### Matching a desired density within a set of crystals of space group Cmmm

Among 9 crystals of space group Cmmm, one with a density of 10.54 g/cm³ (tolerance 0.20 g/cm³) is sought. Candidates are calculated one after the other with PBE in VASP.

Known values of the mean atomic mass for the candidates are collected in this table.

| candidate | mean atomic mass (u) |
|---|---|
| ScNbO4 | 33.6 |
| BaNaAl8 | 37.6 |
| VSi | 39.5 |
| YNbO4 | 41.0 |
| Ti2Ta2CN | 80.6 |
| Ba3Ti2PbO9 | 57.3 |
| LaNbO4 | 49.3 |
| ZrHf2C3 | 80.7 |
| NbWSi2Ge2 | 79.7 |

For crystals of space group Cmmm, previous results indicate that the density is mostly higher where the mean atomic mass is higher. This trend is used to choose candidates. We start with Ba3Ti2PbO9, which gives 6.76 g/cm³. That is below the target, so we choose ZrHf2C3, whose mean atomic mass of 80.7 u is higher. It gives 10.54 g/cm³. Since this is within the tolerance of the target, no further crystals need to be examined.